## A target Debye temperature among crystals that contain germanium

We searched 13 crystals that contain germanium for one with a Debye temperature of 420.4 K, within 10.0 K, computing the Debye temperature of each candidate in turn with SevenNet-l3i5 in SevenNet. We already had the mean atomic mass of each candidate, listed here.

| candidate | structure | mean atomic mass (u) |
|---|---|---|
| SiGe2Sn3N8 | C2 | 46 |
| NiRuGe2 | Pmn2_1 | 76 |
| GeSn | wurtzite | 96 |
| Mg2TiGeO6 | C2/m | 27 |
| Mg2TiGeO6 | R3 | 27 |
| Zn4SiGeO8 | I-4 | 35 |
| HgGeH6 | Fm-3m | 35 |
| ZrHfSiGeO8 | I-4 | 42 |
| VGaGe | Fdd2 | 64 |
| SiGePb2O8 | Cmm2 | 54 |
| GeSnO3 | cubic perovskite | 48 |
| MgZn2Si2GeP6 | Cm | 39 |
| Pt2Ru2SiGe | R3m | 116 |

Since crystals that contain germanium with a higher mean atomic mass have mostly shown a lower Debye temperature in earlier results, the candidates are chosen with this in mind. The first candidate is GeSnO3, whose Debye temperature comes out as 464.8 K. The value is above the target, and the next candidate therefore has a higher mean atomic mass. For SiGePb2O8, with 54 u, the result is 421.5 K. The result falls within the tolerance, so this is the crystal the search was looking for.